Suppose we want a crystal with a volume per atom of 15.438 Å³, give or take 0.500 Å³, among 9 crystals of two elements. We calculate the volume per atom of the candidates one by one with PBEsol, using GPAW 26.7.0.

For each candidate we already know the mean atomic mass, as the following table shows.

| candidate | structure | mean atomic mass (u) |
|---|---|---|
| AlNi | P4/mmm | 42.8 |
| LiZn | Fd-3m | 36.2 |
| Fe3Co | Pmm2 | 56.6 |
| TiNi | CsCl type | 53.3 |
| MoC2 | P6_222 | 40.0 |
| InHg3 | I4/mmm | 179.1 |
| In3Co | P4_2/mnm | 100.8 |
| CuPt | Amm2 | 129.3 |
| Mn2B | I4/mcm | 40.2 |

Our choice was guided by earlier results for crystals of two elements, which show that those with a higher mean atomic mass mostly also have a larger volume per atom.

We begin the search with MoC2 and obtain a volume per atom of 8.547 Å³.

Since we are below the target, we look for a higher mean atomic mass. For CuPt it is 129.3 u, and the result is 14.180 Å³.

The result is below the target. Following the rule of thumb, we turn to a higher mean atomic mass and try InHg3 (179.1 u), which gives 23.875 Å³.

In all, three runs were made. Read together with the rule behind the search, their results put the mean atomic mass of the wanted crystal between 129.3 u and 179.1 u. No remaining candidate has a mean atomic mass in that range, so the search ends without a result. The closest was CuPt, at 14.180 Å³.